## Search for the share of O replaced by S that gives MgAl2O4 (Cmcm) the wanted lattice parameter a

At which share of O replaced by S does the lattice parameter a of MgAl2O4 (Cmcm) reach 2.773 Å, within 0.005 Å? This was determined with PET-MAD-S 1.6 calculations in UPET. Only the settings 0, 2.5, 4.17 and 6.25 % were accessible in the calculations.

A value of 2.812 Å is obtained in the first run, at 2.5 %. This is above the target, and since a single run does not show which direction to take, a second run follows at 6.25 %, giving 2.877 Å.

Joining the last two runs by a straight line gives an estimate of about 0.3 %, and the closest setting that can be used, 0 %, gives 2.776 Å. That is close enough to 2.773 Å, and the search concludes after three runs.